Which of 15 crystals that contain cadmium had a volume per atom of 34.0 Å³, within 0.9 Å³? To find out, we calculated the volume per atom of one candidate at a time, using PET-OMat-S in UPET.

To guide the search, we used the mean atomic mass, which was already known for all candidates. The table below gives it.

\begin{tabular}{lr}
\hline
candidate & mean atomic mass (u) \\
\hline
MgZnCdPbTe4 (Cm) & 115 \\
Cd5Hg3Te8 (Pm) & 137 \\
Y2CdP2Br2 (R3m) & 73 \\
CdPbTe2 (R3m) & 144 \\
CdCu2GeTe4 (I-42m) & 103 \\
Cd3TeSe2 (P-3m1) & 104 \\
CdPb3Te4 (Imma) & 156 \\
Sc2CdSe4 (spinel) & 74 \\
CsYCd8 (C2/m) & 112 \\
MgCd3 (P-6m2) & 90 \\
Mg3Zn2CdO6 (Cm) & 34 \\
Zn4CdAu2Pt (R-3m) & 120 \\
Cd2WGeO6 (R3) & 58 \\
MgCd3Te4 (Pm) & 109 \\
ZnAlCdAgS4 (I-4) & 55 \\
\hline
\end{tabular}

Our choice was guided by earlier results for crystals that contain cadmium. In those, a higher mean atomic mass had mostly come with a larger volume per atom. The first candidate was CdPbTe2, and its volume per atom came out as 42.1 Å³. Since the value was too high, the next candidate needed a lower mean atomic mass. We took CsYCd8 (112 u), which gave 34.0 Å³. Since this matched the target of 34.0 Å³ closely enough, we had found the crystal we wanted.